Using PBEsol in VASP, we calculate the work function of 14 films with (11-20) faces that contain arsenic one after the other until one of them comes within 0.04 eV of 5.02 eV. We start from results that are already available. Earlier calculations give the following values of mean nearest-neighbour distance for the candidates.

```
candidate         crystal structure                     film  mean nearest-neighbour distance (Å)
ZnPtAs2(11-20)                  R3m                    6.0 Å                               2.4125
AlAs(11-20)               NiAs type                    9.4 Å                               2.5376
NiAs(11-20)               NiAs type                    7.2 Å                               2.3272
MnAsO3(11-20)                   R3m                   10.9 Å                               1.8526
AsP(11-20)                      R3m                   21.8 Å                               2.3700
Fe2Ni2AsP(11-20)               R-3m                    3.7 Å                               2.2129
CoNiAs2(11-20)                    –   7 Å, Co at the surface                               2.2914
CdSnAs2(11-20)                 R-3m                    8.0 Å                               2.7093
BaPdAs(11-20)                 P-6m2                    6.5 Å                               2.7210
SbAs(11-20)                     R3m                   18.3 Å                               2.6610
Ga2AsN(11-20)                   R3m                    5.4 Å                               2.0405
Ga3Sb2As(11-20)                P3m1                    6.3 Å                               2.5491
BiAs(11-20)                     R3m                    4.2 Å                               2.7656
In2AsP(11-20)                     –  10 Å, In at the surface                               2.6875
```

In films with (11-20) faces that contain arsenic, as earlier results show, the work function mostly decreases as the mean nearest-neighbour distance becomes larger. This served as our guide in the search.

Our first candidate, Ga3Sb2As(11-20), gives a work function of 4.74 eV. The last result falls short, so we go to ZnPtAs2(11-20), where the mean nearest-neighbour distance is smaller (2.4125 Å). The calculation gives 4.89 eV. A linear estimate from the last two results gives a mean nearest-neighbour distance of about 2.2941 Å. The closest remaining candidate is CoNiAs2(11-20), at 2.2914 Å. It gives 5.04 eV. Since this crystal meets the target, we stop here.